For AlRu (CsCl type), I'm looking for the pressure that gives a shortest interatomic distance of 2.550 Å ± 0.002 Å, using LDA in the unnamed code. Calculations were possible at -2, -1, 0, 0.9, 2.1, 4.5, 9, 15, 22.5 and 30 GPa, and at no other settings.

Starting point 0 GPa, result 2.558 Å.

Pressure usually brings the atoms closer together. Given that the value is too high, 2.1 GPa is the sensible next setting, and it gives 2.551 Å.

That is within the tolerance, so the search stops here.